Problem: which of 10 crystals with the Heusler structure has a lattice parameter a of 7.93 Å, within 0.07 Å? The lattice parameter a is calculated for one candidate at a time with optB88-vdW in VASP. For every candidate, the mean atomic mass is known in advance:

| candidate | mean atomic mass (u) |
|---|---|
| AlNiCu2 | 53.19 |
| AlGaRu2 | 74.71 |
| TiTaW2 | 149.12 |
| Ca2AuAs | 88.01 |
| LiRh2As | 71.92 |
| Sr2AuAs | 111.78 |
| Ba2AuAs | 136.64 |
| Mg2AuAs | 80.13 |
| HfAlNi2 | 80.71 |
| TiAlRu2 | 69.25 |

Among crystals with the Heusler structure, earlier results show that the lattice parameter a is mostly larger where the mean atomic mass is higher. This rule guides the search.

A first calculation on Mg2AuAs returns 6.71 Å. To bring the value up, the next candidate has a higher mean atomic mass: Ba2AuAs (136.64 u). It returns 7.96 Å. Here we have found the crystal in question, and no further run is needed.